### Search for a target minimum direct gap among films that contain gallium

Among 10 films that contain gallium, we searched for one with a minimum direct gap of 2.7 eV to within 0.1 eV. Each candidate was calculated in turn with r2SCAN as implemented in VASP. Previous calculations give the mean nearest-neighbour distance of all candidates. They are summarised in the table that follows.

<table>
<tr><th>candidate</th><th>crystal structure</th><th>film</th><th>mean nearest-neighbour distance (Å)</th></tr>
<tr><td>Al2Ga3Sb5(100)</td><td>Imm2</td><td>6.5 Å</td><td>2.656</td></tr>
<tr><td>AlGaAsN(11-20)</td><td>R3m</td><td>3.6 Å</td><td>1.964</td></tr>
<tr><td>AlGa2As2P(010)</td><td>Imm2</td><td>5.9 Å</td><td>2.396</td></tr>
<tr><td>GaAs(110)</td><td>zinc blende</td><td>14.3 Å</td><td>2.440</td></tr>
<tr><td>Ga3As2P(010)</td><td>Imm2</td><td>17.8 Å</td><td>2.387</td></tr>
<tr><td>GaSb(110)</td><td>zinc blende</td><td>6.5 Å</td><td>2.650</td></tr>
<tr><td>Ga3Sb2As(100)</td><td>I-4m2</td><td>4.2 Å</td><td>2.513</td></tr>
<tr><td>GaAlAs2(010)</td><td>Cm</td><td>4.0 Å</td><td>2.390</td></tr>
<tr><td>AlGaIn3P5(11-20)</td><td>R3m</td><td>8.1 Å</td><td>2.412</td></tr>
<tr><td>Al2GaAs3(010)</td><td>Imm2</td><td>12.2 Å</td><td>2.439</td></tr>
</table>

Earlier results for films that contain gallium show that those with a larger mean nearest-neighbour distance mostly have a smaller minimum direct gap. This trend guides the choice of candidates.

For the first candidate, GaSb(110), the minimum direct gap came out as 0.7 eV. To raise the result, the next candidate needed a smaller mean nearest-neighbour distance. Ga3As2P(010), with 2.387 Å, gave 1.6 eV. Since the value was below the target, we chose a crystal with a smaller mean nearest-neighbour distance. The choice was AlGaAsN(11-20), at 1.964 Å, which gave 2.7 eV. It is therefore the crystal that was looked for. The search required three runs.